This section identifies which of 11 crystals that contain nitrogen has a band gap of 3.491 eV, within 0.100 eV. We calculated candidates one by one with r2SCAN in GPAW. The crystal structures had been relaxed beforehand with PBEsol. The table gives the mean atomic mass, known beforehand for all candidates.

| candidate | structure | mean atomic mass (u) |
|---|---|---|
| ScGaN2 | P3m1 | 35.67 |
| TaWMo2N2 | P2_1/m | 97.45 |
| ScGaIn2N4 | P-42m | 50.04 |
| Al2GaInN4 | Cm | 36.82 |
| ZrHf2BCN | Pm | 80.84 |
| CsLiSnN2 | P-4m2 | 57.31 |
| NbN | rock salt | 53.46 |
| ScAl2GaN4 | P3m1 | 28.08 |
| GaInN2 | P3m1 | 53.14 |
| YGa2InN4 | P-42m | 49.90 |
| ZrSi3Ge2N8 | R-3m | 30.91 |

The choice of candidates followed a trend from earlier results for crystals that contain nitrogen. In these, the band gap mostly falls as the mean atomic mass rises. The first calculation, for ZrHf2BCN, gives 0.000 eV. The result falls short of the target. ScAl2GaN4, with its lower mean atomic mass of 28.08 u, gives 3.462 eV. This crystal meets the target of 3.491 eV, and the search ends.